Among 11 crystals that contain indium, one with a volume per atom of 31.6 Å³, within 0.7 Å³, is wanted. Calculations with PET-OMAD-S in UPET treat one candidate at a time.

The following table gives the known mean atomic mass of each candidate.

| candidate | structure | mean atomic mass (u) |
|---|---|---|
| Ca2InSb | Amm2 | 79.2 |
| In2SiS | R3m | 72.4 |
| Al3In2N5 | R-3m | 38.1 |
| GaInSb2 | Pmn2_1 | 107.0 |
| GaIn2As2N | Imm2 | 77.2 |
| InAlSb2 | Pmn2_1 | 96.3 |
| AlInSbP | P3m1 | 73.6 |
| MgIn4CdS8 | F-43m | 60.9 |
| ZnInGe | half-Heusler | 84.3 |
| Mg3In2 | R-3m | 60.5 |
| GaIn2N3 | Cm | 56.9 |

The choice is guided by a trend seen in earlier results for crystals that contain indium. In these, the volume per atom is mostly larger where the mean atomic mass is higher.

We begin with AlInSbP, which gives 26.8 Å³.

This is too low, so a crystal with a higher mean atomic mass comes next. It is ZnInGe, with a mean atomic mass of 84.3 u, and it gives 22.1 Å³.

Contrary to the rule of thumb, ZnInGe takes the result further from the target. Other factors besides the mean atomic mass must play a part. We go on. The next candidate, GaInSb2, has a higher mean atomic mass of 107.0 u, since the last result was too low. It gives 31.5 Å³.

This lies within the tolerance. This crystal is the one that was sought.